**Tuning the band gap of AlGa2InAs4 (P-4m2) through the strain along [100] under uniaxial stress**

The question was what strain along [100] under uniaxial stress brings the band gap of AlGa2InAs4 (P-4m2) to 0.294 eV, give or take 0.007 eV. I searched for the answer with PBEsol in the unnamed plane-wave code. I can't choose the setting freely. The runs can be done at -3.6, -2.4, -1.2 and 0 % and at no other values.

I began with −3.6 %, which gave 0.230 eV. The value from my first run was too low, and that run had used the last setting available in that direction. That left one side only, so I tried −2.4 % and got 0.298 eV. This meets the target of 0.294 eV within the tolerance, and I ended the search after two runs. Exactly 0.294 eV should be reached near −2.47 %, interpolating between the results.